I looked for the biaxial strain in the (001) plane that brings the mean nearest-neighbour distance of Ga2SbAs (P-4m2) to 2.517 Å, within 0.002 Å, using LDA in CP2K 2026.2. For reference, the setup only allows runs at -2.4, -1.2, 0, +1.2 and +2.4 %.

The first setting tried is 0 %, which gives 2.504 Å. The value so far is too low. Since stretching a crystal usually moves its atoms apart, the next setting to try is +1.2 %, which gave 2.516 Å. This one is inside the tolerance, which ends the search.